The question here is which strain along [1-100] under uniaxial stress gives CoPtSeO (R3m) a density of 10.12 g/cm³, within 0.01 g/cm³, and we settled it with optB88-vdW calculations in VASP. Calculations are available only at 0, +0.75, +1.5 and +2.25 %, so the answer is limited to these settings.

A first calculation at 0 % yields 10.19 g/cm³. It is known that stretching a crystal usually lowers its density. As the value so far is too high, the search turned to +1.5 %, where the result was 10.12 g/cm³. This lies within the tolerance around the target of 10.12 g/cm³, so the search ends after two runs.